Our task is to find the pressure at which MgTe (P4_2/mnm) has a minimum direct gap of 2.187 eV, within 0.007 eV. Calculations with optB88-vdW, run in CP2K, will answer it. Only the settings 0, 0.5, 1 and 1.5 GPa are open to calculation, and no values in between can be tried.

At 0.5 GPa, the starting point, the result is 2.120 eV. Too low, then. One point says nothing about direction, so we add a run at 1.5 GPa and obtain 2.226 eV. The last two points, joined by a straight line, reach the target at about 1.13 GPa. At 1 GPa, the nearest setting, the result is 2.182 eV. That is close enough to the target of 2.187 eV, so we stop.